The task: find one of 13 crystals that contain cadmium whose density is 4.60 g/cm³, within 0.10 g/cm³. We calculate candidates one by one with LDA in CP2K. For all candidates the mean atomic mass is known in advance. Here it is:

| candidate | mean atomic mass (u) |
|---|---|
| CdBiS2Cl (Pnma) | 84 |
| CdSnO2 (P4mm) | 66 |
| Cd6BiAs3 (R-3m) | 111 |
| CdNiO4 (Imma) | 39 |
| Mg4Cd3O7 (Imm2) | 39 |
| Mg5CdO6 (Cm) | 27 |
| Cd4TeS3 (R-3m) | 84 |
| Cd2SnSeS2 (Imm2) | 81 |
| AlCd (Fd-3m) | 70 |
| Cd4SnSe5 (R-3m) | 96 |
| Cd2Hg2SeS3 (P3m1) | 100 |
| MgCd2HgO4 (R3m) | 64 |
| KYCdN2 (P-4m2) | 54 |

Earlier data on crystals that contain cadmium show a trend. Those with a higher mean atomic mass mostly also have a higher density. We let this trend guide the search. First we calculate Cd2SnSeS2. We get 6.28 g/cm³. This is too high. So we pick a crystal with a lower mean atomic mass: CdNiO4, with 39 u. It gives 4.64 g/cm³. This is within the tolerance of the target, and the search stops after two runs.